## Finding the biaxial strain in the (10-10) plane that gives AlInCu2O4 (P-3m1) the wanted mean nearest-neighbour distance

The question is at which biaxial strain in the (10-10) plane the mean nearest-neighbour distance of AlInCu2O4 (P-3m1) reaches 1.8872 Å, within 0.0020 Å. I answer it with PBEsol calculations in SIESTA. The settings open to me are -2, -1, 0, +1 and +2 %. Nothing in between can be run.

The first run, at 0 %, gives 1.9021 Å. Status: the value is too high. From physics, stretching a crystal usually moves its atoms apart. I therefore ran -1 % next, which returned 1.8878 Å. The result is within tolerance of the target, so no further runs are needed. Total: two runs.